This entry identifies which of 10 crystals that contain magnesium has a band gap of 4.077 eV, within 0.200 eV. It calculates the band gap for one candidate at a time with LAK in VASP. The geometries rest on a prior relaxation with PBE, a different method from the one used for the values.

The following table lists the mean atomic mass of each candidate, which is already known.

| candidate | structure | mean atomic mass (u) |
|---|---|---|
| MgZnSi2O6 | R3 | 24.18 |
| MgTiO3 | I4/mcm | 24.03 |
| Mg2InAu | Pmm2 | 90.10 |
| MgO | rock salt | 20.15 |
| Mg4Se3S | Pm-3m | 45.77 |
| Mg2TlHgPt2Si2 | P3m1 | 112.49 |
| MgSiN2 | Pna2_1 | 20.10 |
| MgMn5Ir2 | Amm2 | 85.43 |
| MgSi2SnO7 | C2 | 28.29 |
| MgI2O6 | P2_1 | 41.57 |

Among crystals that contain magnesium, a higher mean atomic mass mostly goes with a smaller band gap, according to earlier results. The search uses this to choose candidates.

1. Starting with MgO, the search obtains 5.620 eV.
2. The value is too high, so MgI2O6, with a higher mean atomic mass of 41.57 u, comes next and gives 3.964 eV.

The crystal therefore fits the target, which ends the search.